## Finding the biaxial strain in the (0001) plane that gives IrMo3O8 (R-3) a chosen mean nearest-neighbour distance

The mean nearest-neighbour distance of IrMo3O8 (R-3) depends on the biaxial strain in the (0001) plane. We look for the biaxial strain in the (0001) plane that gives 2.0344 Å, within 0.0010 Å. For this we run PBE calculations in the unnamed code. The calculations can be done only at -2.4, -1.6, -0.8 and 0 %.

We start at -0.8 %. The result is 2.0258 Å. So far the result is too low. Since stretching a crystal usually moves its atoms apart, we move to 0 %. The result is 2.0338 Å. This value is close enough to the target. No further runs are needed.